The aim of this numerical experiment is to find the strain along [001] under uniaxial stress at which the uniaxial stress of Si4GeC3 (Cm) reaches -2.97 GPa, within 0.50 GPa, using PBEsol calculations in GPAW. Runs are available at -2, -1, +1 and +2 % and at no other setting.

Starting at -2 %, we obtain -5.68 GPa. As the current result is too low and more stretching needs more tensile stress, the search continues on the side this indicates, with +1 %. That run gives 2.50 GPa. Fitting a straight line to the last two results suggests a setting of about -1.0 %. The run at -1 %, which is closest to this estimate, gives -2.79 GPa. This lies within the tolerance around the target of -2.97 GPa, so the search ends here after three runs.

The following table gives every run of the procedure in the sequence in which it was performed.

<table>
<tr><th>strain (%)</th><th>uniaxial stress (GPa)</th></tr>
<tr><td>-2</td><td>-5.68</td></tr>
<tr><td>1</td><td>2.50</td></tr>
<tr><td>-1</td><td>-2.79</td></tr>
</table>